Effect of strain along [11-20] under uniaxial stress on the Fermi velocity of TaS2 (CdI2 type)

The strain along [11-20] under uniaxial stress at which TaS2 (CdI2 type) attains a Fermi velocity of 5.318 ×10⁵ m/s, within 0.020 ×10⁵ m/s, is sought through calculations with r2SCAN+D3(BJ) in VASP 6.6.1. The runs are restricted to -2, -1, 0, +1 and +2 %.

Run one, at +2 %, gives 5.229 ×10⁵ m/s.

Since the result at the extreme setting was already too low, the search continues on the one remaining side with +1 %, which gives 5.248 ×10⁵ m/s.

A straight line through the last two runs reaches the target at about −2.7 %, and the nearest available setting, −2 %, gives 5.576 ×10⁵ m/s.

By a straight line through the two latest runs, the target lies at about +0.4 %, so 0 % is next, giving 5.327 ×10⁵ m/s.

The target of 5.318 ×10⁵ m/s is thus met within the tolerance.

The table below gives every run in sequence.

| strain (%) | mean Fermi velocity (×10⁵ m/s) |
|---|---|
| 2 | 5.229 |
| 1 | 5.248 |
| −2 | 5.576 |
| 0 | 5.327 |